The task is to find the isotropic strain at which the energy above the undeformed crystal of C (diamond) reaches 17 meV/atom, within 3 meV/atom. r2SCAN calculations in the unnamed code provide the answer. The setup permits calculations at -3, -2.5, -2, -1.5, -1 and -0.5 % and at no other settings.

The first run, at -0.5 %, gives 2 meV/atom.

The current result is too low, and the energy rises as the crystal is deformed further. The search therefore tries -1.5 % next and obtains 17 meV/atom. This lies within the tolerance around the target of 17 meV/atom, so the search stops after two runs.